Target: a uniaxial stress of -1.549 GPa for GaAlP2 (P3m1), to within 0.300 GPa. Variable: strain along [0001] under uniaxial stress. Calculations: PBE, ABINIT. Calculations are available only at -2, -1, +1 and +2 %.

An initial calculation at +2 % gives 3.107 GPa. The result is too high. The next setting, -1 %, was taken on the side indicated by the fact that more stretching needs more tensile stress. It gave -1.617 GPa. The target is reached at -1 % (-1.617 GPa) in two runs. Exactly -1.549 GPa corresponds, by interpolation between the runs, to about -0.96 %.